**Screening sheets that contain arsenic for a target electron affinity**

Using VASP 6.6.1 with PBE+D3(BJ), candidates from 10 sheets that contain arsenic are calculated one by one until one has an electron affinity of 4.136 eV within 0.080 eV. From earlier calculations, each candidate has a known band gap:

```
candidate          form  band gap (eV)
SbAsI6     single layer          2.048
AsPO4      single layer          4.353
Cd2AsI     single layer          0.343
Ge2AsP     single layer          1.556
As2O3          3 layers          3.642
GePbAs2        2 layers          0.160
BiAsN2F2       2 layers          2.281
Si3As2O9       2 layers          5.074
AsP            2 layers          0.272
SbAsTe2S   single layer          0.828
```

Earlier results for sheets that contain arsenic show that those with a larger band gap mostly have a smaller electron affinity. This guides the choice.

With SbAsI6 as the starting point, the result is 3.940 eV. Too low. Turning to a smaller band gap, the next candidate is Ge2AsP (1.556 eV), which gives 3.828 eV. Contrary to the rule of thumb, Ge2AsP takes the result away from the target, showing that band gap is not the whole story. Searching continues. Since the result falls short of the target, SbAsTe2S follows, with a smaller band gap of 0.828 eV, and yields 4.005 eV. Drawing a straight line through the last two points suggests a band gap of roughly 0.289 eV, so AsP (0.272 eV) is next. It gives 4.110 eV. That matches the target of 4.136 eV, so this is the crystal the search was looking for. Total: four runs.